**Adjustment of pressure for a prescribed lattice parameter c of WSnO5 (I4mm)**

At which pressure does the lattice parameter c of WSnO5 (I4mm) reach 8.591 Å, within 0.090 Å? This is determined by calculations with PBEsol in the unnamed plane-wave code. No settings other than 0, 5, 10, 15 and 20 GPa were considered in the calculations.

The value obtained in the first run, at 0 GPa, is 9.306 Å. The next run used 10 GPa, which gave 8.591 Å. This setting was chosen on the side indicated by physics, since pressure usually shortens the lattice parameters and the preceding value was too high. The deviation from the target is within the tolerance. The search was therefore closed.